We have 11 crystals of the CsCl type and want the one with a Drude plasma energy of 4.51 eV, allowing 0.20 eV. The Drude plasma energy is calculated with LDA in VASP 6.6.1 for one candidate at a time.

For each candidate, the Fermi velocity is known from earlier calculations, as shown in the table.

\begin{tabular}{lr}
\hline
candidate & mean Fermi velocity (×10⁵ m/s) \\
\hline
LaMg & 4.0 \\
MgRh & 6.1 \\
LiAg & 10.1 \\
ReW & 6.5 \\
LiPd & 7.5 \\
TaNb & 5.5 \\
GaCo & 2.7 \\
YCu & 5.9 \\
WMo & 6.6 \\
YMg & 2.9 \\
GaRu & 4.9 \\
\hline
\end{tabular}

Among crystals of the CsCl type, earlier results show the Drude plasma energy mostly rising with the Fermi velocity: a higher Fermi velocity usually means a higher Drude plasma energy. This guides the search. Starting with YCu, we get a Drude plasma energy of 5.33 eV. The result is above the target. We therefore pick a crystal with a lower Fermi velocity, GaRu (4.9 ×10⁵ m/s), and get 7.69 eV. This goes against the rule of thumb: GaRu takes us further from the target. Clearly the Fermi velocity is not the only factor, and the search goes on. Since we are above the target, we move to a lower Fermi velocity and try GaCo, with a Fermi velocity of 2.7 ×10⁵ m/s. This gives 4.42 eV. We are within the tolerance now, so the search stops here with this crystal after three runs.